**Matching a set elastic constant C33 within crystals that contain strontium**

Which of these 13 crystals that contain strontium has an elastic constant C33 of 169.52 GPa, within 4.00 GPa? We find out by calculating one candidate after another with r2SCAN in the unnamed code. Known mean nearest-neighbour distances of the candidates, from earlier calculations:

```
candidate              mean nearest-neighbour distance (Å)
SrNiBr6 (R-3m)                                      2.4951
Sr2SnBiP2 (P4mm)                                    2.6901
SrMnTeO6 (P312)                                     1.9759
SrO2 (I4/mmm)                                       1.8567
SrCaS2 (P4/mmm)                                     2.9411
SrWO4 (I4_1/amd)                                    1.9020
SrNiWAs2 (I-4m2)                                    2.6195
Sr3TaGa3Si2O14 (P321)                               1.8354
BaSrSbCl (P4/mmm)                                   3.3251
SrMnSeO6 (P312)                                     1.8906
SrPdGe3 (I4mm)                                      2.6765
BaSrBiCl (P4/mmm)                                   3.3581
SrMnSO6 (P312)                                      1.7857
```

Earlier results for crystals that contain strontium show that those with a larger mean nearest-neighbour distance mostly have a lower elastic constant C33. That guides the choice here.

First candidate: SrWO4. Its elastic constant C33 comes out at 149.10 GPa.

The value falls short. A smaller mean nearest-neighbour distance should help, so SrMnSO6, at 1.7857 Å. It gives 170.80 GPa.

That settles it. This crystal is the one looked for.